### Finding the biaxial strain in the (0001) plane that gives BN (P6_3/mmc) the wanted minimum direct gap

This search looks for the biaxial strain in the (0001) plane at which the minimum direct gap of BN (P6_3/mmc) hits 5.31 eV to within 0.03 eV, using G0W0@PBE as implemented in VASP 6.6.1. Before these calculations, all structures had been relaxed with rVV10. The setup allows runs at -2.4, -1.2, 0, +1.2 and +2.4 % and at nothing in between.

At +1.2 % the result is 5.06 eV.
Below target. To learn which way the value moves, we run at 0 % as well and obtain 5.19 eV.
The linear estimate from the two latest results is about -1.1 %. At -1.2 %, the nearest available setting, the result is 5.32 eV.
The result lies within the tolerance, and we stop the search at this point.